Finding the right biaxial strain in the (0001) plane for a chosen volume per atom in SiGe (P3m1)

The goal is a volume per atom of 23.1 Å³ for SiGe (P3m1), give or take 0.1 Å³. The question is what biaxial strain in the (0001) plane gets there. We use PBEsol calculations in CP2K 2026.2 to find out. Runs were possible at a fixed set of settings only. These were 0, +1.5, +3 and +4.5 %.

We start at +4.5 %. The result is 23.6 Å³. The current value is too high. Here the physics helps, since stretching a crystal usually gives it more volume. The next setting is therefore +3 %. It gives 23.0 Å³. That meets the target of 23.1 Å³, so the search is over.